# Candidates with a given density from crystals that contain nitrogen

The target is a density of 7.918 g/cm³, with a tolerance of 0.300 g/cm³, among 13 crystals that contain nitrogen. Each candidate is calculated in turn with PBE in VASP 6.6.1.

Below, each candidate is shown with its mean atomic mass, which is available in advance.

| candidate | mean atomic mass (u) |
|---|---|
| LuSc3AlN5 (R3m) | 40.69 |
| Al2Ga3In3N8 (P3m1) | 44.98 |
| AlWN2 (Imm2) | 59.71 |
| WN (rock salt) | 98.92 |
| Zr2TiN3 (C2/m) | 45.39 |
| Zr3Si3N8 (R3) | 33.57 |
| Al2GaBN4 (I-4) | 23.82 |
| TaCr4CN4 (P3m1) | 45.70 |
| HfNb2WN4 (P-6m2) | 75.52 |
| Y2Sc2BN5 (I4/mmm) | 34.86 |
| VMoN2 (P-6m2) | 43.73 |
| Ta3Nb3P2N4 (P1) | 78.30 |
| Nb2W2C3N (Fmm2) | 75.44 |

The choice of candidates follows a pattern seen in earlier results for crystals that contain nitrogen: a higher mean atomic mass mostly comes with a higher density.

The search begins with LuSc3AlN5, which gives 5.977 g/cm³. With the result too low, AlWN2 follows, having a higher mean atomic mass of 59.71 u. It gives 10.155 g/cm³. The last two results, joined by a straight line, point to a mean atomic mass near 49.53 u. Next is TaCr4CN4, whose mean atomic mass of 45.70 u is the closest remaining. The result is 8.662 g/cm³. Too high. The search turns to VMoN2, whose mean atomic mass of 43.73 u is lower, and finds 7.723 g/cm³. The search ends here, since this crystal meets the target of 7.918 g/cm³.